At what share of Ni replaced by Co does AlNi (CsCl type) have a lattice parameter a of 4.0318 Å, within 0.0020 Å? PET-OMat-S runs in UPET 0.3.1 are used to find out. Runs are possible only at 0, 33.3, 66.7 and 100 %.

Run one: 33.3 %, giving 4.0674 Å.

That is too high. One run cannot show which way to go, so a second one follows at 100 %. It gives 4.0323 Å. That meets the target: 100 %, with 4.0323 Å, after two runs.